We look among 14 crystals that contain zirconium for one with a maximum zone-centre phonon frequency without LO shift of 812.69 cm⁻¹, within 20.00 cm⁻¹. Each candidate is calculated separately with SevenNet-0 in SevenNet. The mean nearest-neighbour distance of every candidate is already known from previous calculations. The values are collected here:

| candidate | mean nearest-neighbour distance (Å) |
|---|---|
| Zr2Pb3O7 (I4/mmm) | 2.2229 |
| ZrTi2MoSi8 (C222) | 2.5567 |
| ZrCoAs (half-Heusler) | 2.5420 |
| Zr5C2N3 (C2/m) | 2.3153 |
| ZrTiVN3 (I4mm) | 2.0800 |
| ZrSiC2 (P3m1) | 1.9813 |
| ZrHfNbN3 (P3m1) | 2.2364 |
| Zr4CN (P2/c) | 2.2733 |
| ZrSnPb2O6 (Fm-3m) | 2.2430 |
| ZrTiSn2O6 (P4mm) | 2.0144 |
| Zr4Se3S5 (Cm) | 2.6083 |
| ZrHf2NbO8 (R3m) | 2.1825 |
| ZrHf3Se8 (Pmm2) | 2.7258 |
| ZrGe2SnO8 (Cmmm) | 1.9537 |

Previous results for crystals that contain zirconium indicate that the maximum zone-centre phonon frequency without LO shift is mostly lower when the mean nearest-neighbour distance is larger. That helps us choose among the candidates.

The first candidate is Zr4Se3S5, and its maximum zone-centre phonon frequency without LO shift comes out as 310.11 cm⁻¹.

As the value falls short of the target, the next candidate is chosen with a smaller mean nearest-neighbour distance. This is ZrTiSn2O6 (2.0144 Å), which yields 784.88 cm⁻¹.

Drawing a straight line through the last two results, we expect the target at a mean nearest-neighbour distance of roughly 1.9796 Å. We take ZrSiC2 (1.9813 Å) and obtain 807.80 cm⁻¹.

That makes it the crystal we set out to find.